**Finding the share of Ga replaced by Al that gives GaInN2 (Pm) the wanted lattice parameter c**

At what share of Ga replaced by Al does the lattice parameter c of GaInN2 (Pm) come to 11.0642 Å, within 0.0090 Å? This is settled by calculations with VASP using PBE. It should be kept in mind that the available settings are limited to 0, 25, 50, 75 and 100 %.

At 25 %, the initial calculation yields 11.0122 Å. The result falls short of the target, but one run alone does not reveal which way to move, so a further calculation at 0 % follows and gives 11.0651 Å. As this result falls within the tolerance around the target of 11.0642 Å, the search stopped at this point.